Among 8 crystals that contain barium, one was sought with a formation energy of −0.72 eV/atom, within 0.10 eV/atom. The SevenNet-0 calculations, run in SevenNet 0.13.0, took one candidate at a time. For each candidate, the volume per atom was known from previous calculations. These values are collected in the following table.

```
candidate   structure  volume per atom (Å³)
Ba2SrTi3O9         Cm                 13.15
Ba2LaNbO6        C2/m                 16.68
BaCaTi2O6       I-42m                 12.39
BaMg2Pb2       P4/nmm                 31.27
Ba3Cd2Sb4        C2/m                 36.47
BaCaCd2O4      P4/mmm                 16.49
Ba2TiRuO6        Amm2                 13.35
BaNi2As2       I4/mmm                 20.39
```

This rule held for crystals that contain barium in earlier results: those with a larger volume per atom mostly had a higher formation energy. It shaped the order of the search.

The first candidate was Ba2LaNbO6, with a formation energy of −3.02 eV/atom. Too low, and the search moved to a larger volume per atom, choosing Ba3Cd2Sb4 (36.47 Å³), which gave −0.82 eV/atom. The match was close enough to −0.72 eV/atom, and the search among the crystals ended with this one.